Finding a target shear modulus among crystals that contain nitrogen

Among 12 crystals that contain nitrogen, we want one whose shear modulus is 31.5 GPa, within 6.0 GPa. The shear modulus comes from PBEsol calculations in the unnamed code, one crystal at a time.

Earlier calculations give the formation energy of each candidate. The table lists them.

```
candidate	formation energy (eV/atom)
Zr2RuN (P6_3/mmc)	-1.0198
NbMo2CN2 (P3m1)	-0.6357
Ga3BSb3N (Cm)	0.1514
Al2Ga4PN5 (C2)	-0.6382
B3AsPN (P3m1)	-0.0684
Sc3Al2N5 (Immm)	-1.7076
HfN (WC type)	-1.4796
ZrHf2TiN4 (C2/m)	-1.8775
SiGe5N8 (I-4)	-0.2759
Ti3VAl2N2 (P3m1)	-1.1898
ZrSi2N3 (P-3m1)	-0.7357
Y3Sc2AlN6 (C2/m)	-1.6771
```

Which candidate comes next? For crystals that contain nitrogen, earlier results help. A higher formation energy there mostly means a lower shear modulus.

The search begins with ZrSi2N3, which gives 165.4 GPa.

The value is above the target. So the next crystal should have a higher formation energy. Ga3BSb3N has 0.1514 eV/atom, and it gives 22.5 GPa.

A linear estimate from the last two results gives a formation energy of about 0.0955 eV/atom. Among the crystals left, B3AsPN is nearest, at -0.0684 eV/atom. It gives 108.5 GPa.

The target was 31.5 GPa. Based on the results and the rule behind the search, the formation energy of the wanted crystal should lie between -0.0684 eV/atom and 0.1514 eV/atom. No candidate left to try has a formation energy there. The nearest value came from Ga3BSb3N: 22.5 GPa.